## Screening crystals of space group C2/m for a chosen formation energy

The task is to find which of 12 crystals of space group C2/m reaches a formation energy of -2.0697 eV/atom ±0.0900 eV/atom. Candidates are run one by one with HSE06 in the unnamed plane-wave code.

Here are the candidates with their volume per atom, taken from earlier calculations:

```
candidate,volume per atom (Å³)
BaW2S6,25.1
MgV2O6,13.2
MnRu5Sn6,19.6
Sc2Ge2O7,12.5
Mg5CdS6,18.0
BaW2O6,15.1
BaW2Se6,28.6
Pb5SeS4,27.1
Ba2Sn3O8,16.1
Y2Sc2InN5,12.9
Mg6Se5S,19.9
GeSn2Se4,25.9
```

Going by past results for crystals of space group C2/m, those with a larger volume per atom mostly show a higher formation energy, and the candidate is chosen accordingly.

GeSn2Se4 goes first and gives a formation energy of -0.2597 eV/atom. Too high. A smaller volume per atom should help, so MgV2O6 (13.2 Å³) comes next and yields -2.5384 eV/atom. A linear estimate from the last two points gives a volume per atom of about 15.8 Å³. Ba2Sn3O8 (16.1 Å³) is nearest and gives -2.1059 eV/atom. So this one matches -2.0697 eV/atom, and the search ends here.